## Looking for a target effective hole mass among crystals of space group P-42m

Goal: among 11 crystals of space group P-42m, find one whose effective hole mass is 2.460 mₑ, allowing 0.060 mₑ either way. We run r2SCAN in GPAW 26.7.0 for one candidate at a time.

For each candidate, the minimum direct gap is already known from earlier calculations:

| candidate | minimum direct gap (eV) |
|---|---|
| CaZn6CdS8 | 2.5 |
| Al4Bi2SbAs | 0.8 |
| CaCdHg6S8 | 0.6 |
| AlIn7P8 | 1.3 |
| ScAl2GaN4 | 3.9 |
| Al4SbAsP2 | 0.9 |
| YAl2GaN4 | 3.0 |
| AlGaIn2As4 | 0.8 |
| Si14GeSn | 0.5 |
| Al2GaInN4 | 2.4 |
| Cd4Te2SeS | 0.9 |

For crystals of space group P-42m, earlier results suggest that the minimum direct gap and the effective hole mass tend to rise together: a larger minimum direct gap mostly means a larger effective hole mass. That guides which candidate to try.

Starting with Si14GeSn, we get 0.221 mₑ.

The result is below the target, so we move to a larger minimum direct gap and try ScAl2GaN4, at 3.9 eV. It gives 2.464 mₑ.

This crystal meets the target of 2.460 mₑ within the tolerance, and the search ends.